The search covers 9 crystals of space group R3m and looks for an effective hole mass of 0.33 mₑ within 0.01 mₑ. Each candidate is calculated in turn with HSE06 in VASP 6.6.1. Each candidate's minimum direct gap, as obtained in earlier calculations, is given here.

<table>
<tr><th>candidate</th><th>minimum direct gap (eV)</th></tr>
<tr><td>InCdAsTe</td><td>0.379</td></tr>
<tr><td>GaCdSbSe</td><td>0.888</td></tr>
<tr><td>ZnAlSbSe</td><td>0.954</td></tr>
<tr><td>ZnAlPSe</td><td>3.085</td></tr>
<tr><td>ZnAlSeN</td><td>0.343</td></tr>
<tr><td>AgSbSeS</td><td>1.312</td></tr>
<tr><td>Ge3PbTe4</td><td>1.062</td></tr>
<tr><td>GeTe</td><td>1.011</td></tr>
<tr><td>ZnAl4As4Se</td><td>2.459</td></tr>
</table>

In earlier results on crystals of space group R3m, minimum direct gaps and effective hole masses mostly rise together, a larger minimum direct gap going with a larger effective hole mass. The search relies on this.

The first candidate is ZnAlSbSe, with an effective hole mass of 0.23 mₑ. Too low. A candidate with a larger minimum direct gap is next, AgSbSeS (1.312 eV), which gives 0.24 mₑ. To raise the result, ZnAl4As4Se is tried, with a larger minimum direct gap of 2.459 eV. It gives 0.33 mₑ. This is the crystal being looked for. The search ends after three runs.